For Th2Sn3Bi3 (R-3m), we search for the strain along [0001] under uniaxial stress that yields a volume per atom of 27.709 Å³, allowing a deviation of 0.030 Å³. Each trial is a calculation with PBEsol in the unnamed code. A run is possible at each of -3, -1.5, 0, +1.5 and +3 %, and these are the only settings we can use.

Starting at +3 %, we obtain 27.918 Å³.
The result up to this point is too high. It is known that stretching a crystal usually gives it more volume, so the setting has to be shifted accordingly, and with 0 % the calculation gives 27.549 Å³.
The linear estimate based on the two most recent runs is about +1.3 %. Since +1.5 % is the nearest setting available, we calculate there and find 27.717 Å³.
Since this is within the tolerance, no further runs are needed, and the search ends after three runs.